## Search of crystals of space group P3m1 by minimum direct gap

We look for a crystal with a minimum direct gap of 0.28 eV, allowing 0.05 eV. There are 10 candidates, all crystals of space group P3m1. The calculations use HSE03 in VASP 6.6.1, one candidate at a time. The geometries used here were relaxed with another method, PBE. Each candidate's mean atomic mass is known in advance. It is given below.

\begin{tabular}{lr}
\hline
candidate & mean atomic mass (u) \\
\hline
AlIn3N4 & 53.4 \\
Al2GaSb2As & 73.7 \\
SnPb2TeS2 & 120.8 \\
MgHgS2 & 72.3 \\
AlIn3P4 & 61.9 \\
AlIn3As4 & 83.9 \\
HgCdTe2 & 142.1 \\
AlIn3Sb4 & 107.3 \\
HfGe3Sn4 & 108.9 \\
Si2Ge & 42.9 \\
\hline
\end{tabular}

Earlier results for crystals of space group P3m1 show that a higher mean atomic mass mostly goes with a smaller minimum direct gap. We use this to choose. Start with HfGe3Sn4. The result is 0.41 eV. That is too high. So a crystal with a higher mean atomic mass is next: SnPb2TeS2, with 120.8 u. It gives 0.60 eV. SnPb2TeS2 went the wrong way, against the rule of thumb. The mean atomic mass alone does not decide the result. We continue. To bring the value down, I pick HgCdTe2, with a higher mean atomic mass (142.1 u), and get 0.29 eV. So this is the crystal we wanted. It meets 0.28 eV.